# Share of Pb replaced by Sn required for a target volume per atom in PbS (rock salt)

Question: at which share of Pb replaced by Sn does the volume per atom of PbS (rock salt) reach 25.029 Å³, within 0.100 Å³? The answer is obtained from r2SCAN calculations in the unnamed code. Calculations are available only at 0, 25, 50, 75 and 100 %.

At 0 %, the calculation yields 26.730 Å³. Run 1 was placed at a boundary setting and returned a value above the target. All remaining candidates lie on one side of it. The next run, at 25 %, returned 26.216 Å³. By a linear estimate from the two latest runs, the target lies at about 83 %. The run is made at 75 %, the nearest possible setting, and gives 25.079 Å³. This satisfies the tolerance for the target value 25.029 Å³, and the search ends after three runs.